For CoPt2RuSi4 (Pm), the task is to tune the pressure until the lattice parameter b is 3.3063 Å, within 0.0020 Å. Each setting is calculated with r2SCAN in VASP 6.6.1. The setup allows runs at 0, 1.5, 3, 4.5 and 6 GPa only, and nothing in between.

The search begins at 0 GPa, with a result of 3.3169 Å. Our current value was too high. Physics helps here: pressure usually shortens the lattice parameters. That fixes the side of the next setting, 3 GPa, and the run there gave 3.2939 Å. A linear estimate from the two most recent runs gives about 1.4 GPa. The nearest available setting is 1.5 GPa, which yields 3.3053 Å. That meets the target of 3.3063 Å within the tolerance, which ends the search after three runs.